This search goes through 11 sheets that contain sulfur to find one with a minimum direct gap of 1.07 eV, within 0.05 eV. Candidates are calculated one by one with LDA, using Quantum ESPRESSO. The following table gives the mean nearest-neighbour distance of the candidates, taken from earlier calculations.

\begin{tabular}{lrr}
\hline
candidate & form & mean nearest-neighbour distance (Å) \\
\hline
Mo2SeS3 & single layer & 2.396 \\
Bi2S3 & single layer & 2.748 \\
SnSeS & single layer & 2.596 \\
WSeS & turned 180°, S over W & 2.428 \\
TaVPbS6 & single layer & 2.399 \\
ZrSeS & turned 180°, S over Zr & 2.571 \\
WS2 & 2 layers & 2.385 \\
Hf2Se3S & single layer & 2.588 \\
PtS2 & 2 layers & 2.365 \\
SiS2 & single layer & 2.287 \\
MoS2 & 3 layers & 2.379 \\
\hline
\end{tabular}

For sheets that contain sulfur, earlier results give a useful rule: when the mean nearest-neighbour distance is larger, the minimum direct gap is mostly smaller. The choice below follows this rule.

The first candidate is Mo2SeS3. Its minimum direct gap comes out as 1.77 eV. The result is above the target. The next choice is a crystal with a larger mean nearest-neighbour distance: Hf2Se3S, at 2.588 Å. It gives 0.45 eV. The result is below the target. The next choice is a crystal with a smaller mean nearest-neighbour distance: WSeS, at 2.428 Å. It gives 1.31 eV. Too high. Following the rule of thumb, we pick ZrSeS, with a larger mean nearest-neighbour distance of 2.571 Å. The result is 1.03 eV. No further crystals need to be checked, because this result is within the tolerance. This crystal is the one that was looked for.